We have 12 crystals that contain oxygen. We look for one with a mean nearest-neighbour distance of 2.02 Å, within 0.02 Å. Each candidate is calculated separately with MACE-MPA-0, using MACE. For every candidate we already know the mean atomic mass. The table gives it.

| candidate | mean atomic mass (u) |
|---|---|
| Zr2SiGeO8 (Pmmm) | 34 |
| ScAl2GaO6 (I-42m) | 26 |
| Y2TaSbO8 (Cm) | 51 |
| Cr3PO7 (R3m) | 27 |
| SiGeCO6 (P2) | 23 |
| Zr3SnO8 (Immm) | 43 |
| NbBO4 (I4_1/amd) | 28 |
| HfSn3O8 (C222) | 55 |
| ZrTi2PbO6 (P4/mmm) | 49 |
| TiO2 (P6_3/mmc) | 27 |
| Ta4Ag2O11 (R-3c) | 66 |
| HfTiGe2O8 (I-42m) | 42 |

To choose, we look at earlier results for crystals that contain oxygen. There, a larger mean nearest-neighbour distance mostly goes with a higher mean atomic mass.

1. The search begins with SiGeCO6, which gives 1.51 Å.
2. The value falls short of the target. Next is HfSn3O8, with a higher mean atomic mass, namely 55 u. The calculation gives 2.07 Å.
3. A linear estimate from the last two results gives a mean atomic mass of about 52 u. Among the crystals left, Y2TaSbO8 is nearest, at 51 u. There we get 2.02 Å.

So this is the crystal we wanted. The search took three runs.